Determination of the pressure at which AuSn (NiAs type) attains a specified product of resistivity and mean free path

Calculations with PBEsol in the unnamed code are carried out at several values of the pressure until the product of resistivity and mean free path of AuSn (NiAs type) lies within 0.020 ×10⁻¹⁶ Ω m² of 10.765 ×10⁻¹⁶ Ω m². The available runs are limited to the settings 0, 2, 4 and 6 GPa.

The initial run is made at 0 GPa and gives 10.832 ×10⁻¹⁶ Ω m². At the extreme setting used first, the value was too high. This leaves only the settings on one side to be tried. The run at 2 GPa gives 10.713 ×10⁻¹⁶ Ω m². The target of 10.765 ×10⁻¹⁶ Ω m² lies between the results for 0 GPa and 2 GPa, which are neighbouring settings, but neither falls within the tolerance. The closer of the two is 2 GPa, at 10.713 ×10⁻¹⁶ Ω m². A linear interpolation between them reaches the target at about 1.1 GPa.